### Finding the biaxial strain in the (010) plane at which Al2Ga2AsN3 (Cm) reaches a target volume per atom

The aim of this part is to find the biaxial strain in the (010) plane at which the volume per atom of Al2Ga2AsN3 (Cm) reaches 13.229 Å³, to within 0.020 Å³, using LDA calculations in VASP 6.6.1. Only the settings 0, +1, +2 and +3 % were available for the runs.

At 0 %, the first calculation gives 13.069 Å³. It is known that stretching a crystal usually gives it more volume. As the current value was too low, this pointed towards +1 %, and that run returned 13.222 Å³. That is within the tolerance, so this run concluded the search.